# Biaxial strain in the (001) plane required for a given mean nearest-neighbour distance of BaFe2As2 (I4/mmm)

The question is which biaxial strain in the (001) plane brings the mean nearest-neighbour distance of BaFe2As2 (I4/mmm) to 2.516 Å, within 0.001 Å. It is answered by PET-MAD-S 1.6 calculations carried out with UPET. Runs are available at -1.5, -1, -0.5 and 0 % and at no intermediate or further settings.

At −1.5 %, the first calculation gives 2.510 Å. The result so far is too low. Since stretching a crystal usually moves its atoms apart, the next run used −1 %, which gave 2.513 Å.

From the last two runs, a linear estimate gives roughly −0.50 %. The next run is therefore at −0.5 %, the nearest possible setting, and gives 2.516 Å. This is sufficiently close to the target of 2.516 Å, so the search ends after three runs.